Matching a target electron affinity within a set of films with (11-20) faces

Using Quantum ESPRESSO with PBE, we go through 14 films with (11-20) faces, one at a time, to find an electron affinity of 3.258 eV within 0.100 eV. The table below lists the band gap for every candidate, taken from earlier calculations.

```
candidate            crystal structure             film  band gap (eV)
GaAlAs2(11-20)                     R3m            8.1 Å          1.118
InN(11-20)                    wurtzite            3.6 Å          1.052
Ga2In3Sb2As3(11-20)                R3m            8.8 Å          0.772
K2BrCl(11-20)                     R-3m            6.9 Å          3.766
Si3GeSn2(11-20)                   P3m1  6.3 Å, H-capped          1.369
Na3Li3Bi2(11-20)                 P-6m2            5.2 Å          0.413
AlInCu2O4(11-20)                 P-3m1            4.7 Å          0.351
TiSiC2(11-20)                     P3m1            6.4 Å          0.883
ZnHg4S5(11-20)                     R3m            8.3 Å          0.915
Cd2AsCl(11-20)                    P3m1            4.5 Å          1.747
Si2Ge(11-20)                      P3m1  5.9 Å, H-capped          1.528
SnPbTeS(11-20)                     R3m            8.8 Å          0.966
GePb3C2(11-20)                    P3m1            4.0 Å          0.496
BaSrO2(11-20)                     R-3m            3.8 Å          1.843
```

Earlier results give us a hint for films with (11-20) faces. Those whose band gap is larger mostly have an electron affinity that is smaller, so we pick candidates with that in mind.

The search begins with Ga2In3Sb2As3(11-20), which gives 4.012 eV. Too high. We move to Si3GeSn2(11-20), whose band gap is larger at 1.369 eV, and get 3.368 eV. A straight line through the last two results puts the target at a band gap of about 1.471 eV. Of the crystals left, Si2Ge(11-20) comes nearest, at 1.528 eV, and gives 3.279 eV. This is close enough, so the search ends with this crystal after three runs.